The question for ZnSiN2 (Pna2_1) is at which thickness of a film with (100) faces its surface energy reaches 1.91 J/m², within 0.01 J/m². I am answering it with r2SCAN calculations in VASP. For this question I am limited to the settings 5.2, 7.9, 10.5 and 13.1 Å, and I cannot place runs between them.

My first calculation was at 13.1 Å. The result is 2.16 J/m².
Since the first value, taken at one end of the available settings, was too high, the remaining candidates all lie on a single side. Next comes 7.9 Å, and it gives 2.12 J/m².
The direction was right, but the step was too short. The next run, further on at 5.2 Å, gives 1.91 J/m².
This is within the tolerance, so I stopped the search after three runs.